## A crystal with a chosen minimum direct gap among films with (010) faces

This search covers 12 films with (010) faces. The target minimum direct gap is 2.343 eV, within 0.100 eV. Candidates are calculated one after the other with r2SCAN in the unnamed plane-wave code. For each candidate, earlier calculations provide the mean nearest-neighbour distance. These values are listed below.

| candidate | crystal structure | film | mean nearest-neighbour distance (Å) |
|---|---|---|---|
| In5AsP3N(010) | Imm2 | 8.2 Å | 2.423 |
| TaVO5(010) | P2_1/m | 3.7 Å | 1.749 |
| Al2GaAsP2(010) | Imm2 | 5.9 Å | 2.363 |
| InAgS2(010) | Pna2_1 | 12.3 Å | 2.462 |
| AlGaO3(010) | Cc | 8.4 Å | 1.724 |
| SrW2O6(010) | C2/m | 17.6 Å | 1.941 |
| Lu2Se3(010) | Immm | 8.3 Å | 2.730 |
| TlAgSe(010) | Pnma | 9.2 Å | 2.753 |
| MgZn2O3(010) | Imm2 | 4.9 Å | 1.878 |
| MgZnO2(010) | C2/m | 7.5 Å | 2.033 |
| HfO2(010) | Pnma | 4.9 Å | 2.006 |
| Sc2Ge2Te4Se(010) | Cm | 8.6 Å | 2.705 |

Earlier results for films with (010) faces show a trend. Those with a larger mean nearest-neighbour distance mostly have a smaller minimum direct gap. This guides the choice of candidates.

First candidate: InAgS2(010). Its minimum direct gap comes out at 1.451 eV. Too low. So the next candidate has a smaller mean nearest-neighbour distance. This is MgZnO2(010), at 2.033 Å. Result: 1.400 eV. MgZnO2(010) moved the value away from the target, against the rule of thumb. The mean nearest-neighbour distance alone does not decide the result. The search continues. To raise the value, the next candidate is TaVO5(010), with a smaller mean nearest-neighbour distance of 1.749 Å. Its result is 2.287 eV. This is the crystal we were looking for. No further candidate is needed.